Among 10 point defects in crystals that contain copper, which one has a substitution energy of 0.58 eV, within 0.06 eV? To answer this, we calculate the substitution energy with SG4 in VASP 6.6.1, one candidate after another.

For each candidate, the change in volume per atom has already been calculated. We collect these values here.

```json
[
  {"candidate": "Cu2HgSnS4", "crystal structure": "I-42m", "defect": "Ga-doped, cell of 32 atoms", "change in volume (%)": -1.699},
  {"candidate": "MgCu2SiSe4", "crystal structure": "Pmn2_1", "defect": "S-doped, cell of 32 atoms", "change in volume (%)": -1.135},
  {"candidate": "ZnCuAgSiTe4", "crystal structure": "I-4", "defect": "Ga-doped, cell of 32 atoms", "change in volume (%)": 0.238},
  {"candidate": "CuSn", "crystal structure": "NiAs type", "defect": "Ga-doped, cell of 32 atoms", "change in volume (%)": -1.311},
  {"candidate": "Cu3Pt", "crystal structure": "Cu3Au type", "defect": "Ag-doped, cell of 32 atoms", "change in volume (%)": 0.365},
  {"candidate": "CuPt", "crystal structure": "R-3m", "defect": "Ag-doped, cell of 32 atoms", "change in volume (%)": 0.334},
  {"candidate": "Cu3Pd", "crystal structure": "Cu3Au type", "defect": "Ag-doped, cell of 32 atoms", "change in volume (%)": 0.480},
  {"candidate": "CdCu2SiS4", "crystal structure": "Pmn2_1", "defect": "Ge-doped, cell of 32 atoms", "change in volume (%)": 0.833},
  {"candidate": "Cu2ZnSnSe4", "crystal structure": "I-42m", "defect": "Hf-doped, cell of 40 atoms", "change in volume (%)": -0.283},
  {"candidate": "GaInCuAgSe4", "crystal structure": "I-4", "defect": "Zn-doped, cell of 32 atoms", "change in volume (%)": 1.598}
]
```

For point defects in crystals that contain copper, earlier results indicate that the change in volume per atom and the substitution energy tend to rise together. This informs which candidate to try.

The search starts with Ga-doped Cu2HgSnS4, which gives −0.56 eV. Too low. We move to a larger change in volume per atom and select Hf-doped Cu2ZnSnSe4, with −0.283 %. There the value is −1.55 eV. This result for Hf-doped Cu2ZnSnSe4 runs against the rule of thumb. Other factors besides the change in volume per atom play a part. The search proceeds. Since the value is too low, I chose Ge-doped CdCu2SiS4, with a change in volume per atom of 0.833 %, which is larger. The result is 0.90 eV. A straight line through the two latest results suggests a change in volume per atom of about 0.687 %. Since Ag-doped Cu3Pd lies nearest, at 0.480 %, it is calculated next. The value is 0.54 eV. This crystal meets the requirement, and the search ends.